Sequential PBEsol calculations in the unnamed plane-wave code are used to identify, among 11 films with (10-10) faces that contain nitrogen, a crystal with an ionisation energy of 2.06 eV within 0.10 eV.

Previously calculated band gaps for all candidates are as follows.

| candidate | crystal structure | film | band gap (eV) |
|---|---|---|---|
| AcN(10-10) | wurtzite | 7.3 Å | 0.180 |
| Al4As3N(10-10) | – | 14 Å, N at the surface | 0.911 |
| Al3GaB2N6(10-10) | – | 9 Å, B at the surface | 3.223 |
| Al3GaIn2N6(10-10) | – | 9 Å, In at the surface | 1.194 |
| GaN(10-10) | wurtzite | 8.3 Å | 1.635 |
| ScInN2(10-10) | R-3m | 3.8 Å | 0.439 |
| CdCN2(10-10) | R-3m | 6.1 Å | 0.589 |
| Mg3N2(10-10) | P6_3/mmc | 9.0 Å | 0.323 |
| Ga4BN5(10-10) | – | 14 Å, B at the surface | 1.878 |
| ScGaN2(10-10) | R-3m | 3.6 Å | 0.993 |
| InN(10-10) | wurtzite | 6.1 Å | 0.626 |

For films with (10-10) faces that contain nitrogen, a higher ionisation energy is mostly found together with a larger band gap, according to earlier results. Candidates are chosen accordingly.

Initial candidate: GaN(10-10), with 5.75 eV.

This is above the target, so the next candidate has a smaller band gap: AcN(10-10), with a band gap of 0.180 eV. It gives 2.07 eV.

This crystal is therefore identified as the one sought, and no further candidates are examined.